Exercise: which of 9 films with (11-20) faces that contain chlorine has an electron affinity of 1.9 eV, within 0.1 eV? The electron affinity is calculated with PBEsol in the unnamed code, one candidate at a time.

Start with what is known. Earlier calculations give the following mean nearest-neighbour distances for the candidates.

<table>
<tr><th>candidate</th><th>crystal structure</th><th>film</th><th>mean nearest-neighbour distance (Å)</th></tr>
<tr><td>Ca2BrCl3(11-20)</td><td>P-6m2</td><td>7.1 Å</td><td>2.636</td></tr>
<tr><td>NaLiCl2(11-20)</td><td>R-3m</td><td>11.3 Å</td><td>2.495</td></tr>
<tr><td>Ca2NCl(11-20)</td><td>R-3m</td><td>5.4 Å</td><td>2.405</td></tr>
<tr><td>Mg2BrCl3(11-20)</td><td>P-6m2</td><td>4.3 Å</td><td>2.434</td></tr>
<tr><td>Cs2TiBr3Cl3(11-20)</td><td>R3m</td><td>11.1 Å</td><td>2.660</td></tr>
<tr><td>CsNiCl3(11-20)</td><td>P6_3/mmc</td><td>7.1 Å</td><td>2.554</td></tr>
<tr><td>KClO3(11-20)</td><td>R3m</td><td>8.6 Å</td><td>1.753</td></tr>
<tr><td>Li5NCl2(11-20)</td><td>R-3m</td><td>3.6 Å</td><td>2.043</td></tr>
<tr><td>LiCuBrCl(11-20)</td><td>P3m1</td><td>11.6 Å</td><td>2.307</td></tr>
</table>

Earlier results for films with (11-20) faces that contain chlorine show that those with a larger mean nearest-neighbour distance mostly have a larger electron affinity. We use this to choose the next candidate.

For LiCuBrCl(11-20), the first candidate, we get 3.1 eV. The result lies above the target. So we turn to Li5NCl2(11-20), which has a smaller mean nearest-neighbour distance of 2.043 Å. Its value is 1.9 eV. This crystal is the one we were looking for.